The aim was to find the biaxial strain in the (100) plane at which HfSiO4 (Cmmm) has a density of 7.297 g/cm³, to within 0.030 g/cm³, using PET-MAD-S 1.6 calculations in UPET. The available runs are restricted to -2.4, -1.2, 0, +1.2 and +2.4 %, and intermediate settings were not computed.

The first run, at 0 %, gives 7.411 g/cm³. It is known that stretching a crystal usually lowers its density. As the value so far is too high, the search turned to +2.4 %, where the result was 7.154 g/cm³.

The last two runs, joined by a straight line, suggest roughly +1.1 %, and the nearest setting we could use, +1.2 %, yields 7.282 g/cm³. The result falls within the tolerance, so no further runs are needed. In total the search took three runs.